Question: at which pressure does the lattice parameter c of HfTiPb2O6 (P4/mmm) reach 7.960 Å, within 0.010 Å? Calculations with MACE-MPA-0 in MACE 0.3.16 are used to find out. We can set up runs at 0, 5, 10, 15 and 20 GPa and at no other setting.

Starting at 0 GPa, the calculation gives 8.097 Å. Current value too high. As pressure usually shortens the lattice parameters, 5 GPa is the setting to try now. It gives 8.023 Å. Drawing a straight line through the two latest results points to roughly 9.3 GPa. At 10 GPa, the nearest setting, the value is 7.957 Å. Close enough to 7.960 Å. Stopped after three runs.